Selecting from films with (010) faces by electron affinity

The aim is to find, among 11 films with (010) faces, a crystal whose electron affinity is 1.4 eV within 0.1 eV. Each candidate is calculated in turn with LDA in CP2K 2026.2. Geometries come from a prior relaxation with r2SCAN. The following values of band gap for the candidates come from earlier calculations.

```
candidate          crystal structure    film  band gap (eV)
Al2GaInSbAs3(010)                 Cm   8.3 Å           1.06
ScOF(010)                     P2_1/c   5.1 Å           2.81
Al5SbAs3P(010)                    Cm   6.1 Å           0.21
YAl2GaN4(010)                   C2/m   6.1 Å           1.08
ZnAsS(010)                      Pnma   7.4 Å           0.33
In3SbAsP(010)                     Cm   4.4 Å           1.43
Al2AsN(010)                       Cm   5.4 Å           1.12
FeAsSe(010)                   P2_1/c   5.8 Å           0.15
MgCd2C3N6(010)                  C2/m  10.3 Å           2.20
Al2GaInSb4(010)                   Cm   6.6 Å           0.15
NaCdSb(010)                     Pnma   4.7 Å           0.63
```

Earlier results for films with (010) faces show that those with a larger band gap mostly have a smaller electron affinity, and this guides the choice.

1. The search starts with In3SbAsP(010), which gives 3.8 eV.
2. Since the value is too high, ScOF(010) follows, with its larger band gap of 2.81 eV. The result is 1.4 eV.

Its result matches the target of 1.4 eV within the tolerance, and the search stops after two runs.